### Searching point defects in crystals that contain copper for a target defect formation energy

The task is to identify which of 14 point defects in crystals that contain copper reaches a defect formation energy of 2.98 eV within 0.10 eV. Calculations with PET-OMat-S+D3(BJ) in UPET treat one candidate at a time.

Earlier calculations provide the maximum shift of a host atom for all candidates. These values are collected below.

```
candidate,crystal structure,defect,max. shift of a host atom (Å)
Li5CuSO2,P4/mmm,"Li-on-Cu antisite, cell of 36 atoms",0.043
CuBiSeO,P4/nmm,"Se vacancy, cell of 31 atoms",0.349
GaCuHg2Se4,I-42m,"Cu-on-Ga antisite, cell of 32 atoms",0.092
Cu3BiSe2ClO8,Pmmn,"Cu-on-Se antisite, cell of 30 atoms",0.346
SrHfCu10,P6/mmm,"Cu vacancy (site 2 of 3), cell of 35 atoms",0.150
GaCuTe2,I-42d,"Li interstitial, cell of 33 atoms",0.159
CdCu2SnSe4,I-42m,"Sn interstitial, cell of 33 atoms",1.869
SrLuCuS3,Cmcm,"Cu vacancy, cell of 35 atoms",0.061
InCuSn2P4,I-4,"Sn-on-Cu antisite, cell of 32 atoms",0.261
CuAgHgSnTe4,I-4,"Sn vacancy, cell of 31 atoms",0.486
CuIrGeS4,Imma,"H interstitial, cell of 29 atoms",0.253
CuI,zinc blende,"I vacancy, cell of 31 atoms",2.341
InCuPI,I2_12_12_1,"Cu vacancy, cell of 31 atoms",0.254
GaCuI4,I-4,"Ga vacancy, cell of 29 atoms",0.501
```

Earlier results for point defects in crystals that contain copper show that those with a larger maximum shift of a host atom mostly have a higher defect formation energy. This guides the choice of candidates.

First, the Cu vacancy in SrLuCuS3 is calculated, giving a defect formation energy of 0.43 eV. The result lies below the target. The search therefore moves to the Sn interstitial in CdCu2SnSe4, whose maximum shift of a host atom is larger at 1.869 Å, and obtains 1.63 eV. Too low a value calls for a larger maximum shift of a host atom, so the I vacancy in CuI (2.341 Å) follows. It gives 3.00 eV. With this result the search for a crystal matching 2.98 eV is complete.